The formation energy of Pb4Te2SeS (Pmm2) is to be brought to -0.373 eV/atom, within 0.020 eV/atom. The required share of Pb replaced by Ge is found by runs with SevenNet-l3i5, done in SevenNet. Available settings: 0, 25, 50, 75 and 100 %. No other settings can be run.

At 50 %, a first value of -0.271 eV/atom is obtained.

This result is too high. To find the direction, a second run is needed. At 0 %, it gives -0.470 eV/atom.

By a linear estimate, about 24 % is needed. This is rounded to 25 %. There, -0.375 eV/atom is obtained.

The target of -0.373 eV/atom is met at 25 %, with -0.375 eV/atom. All together, three runs were needed.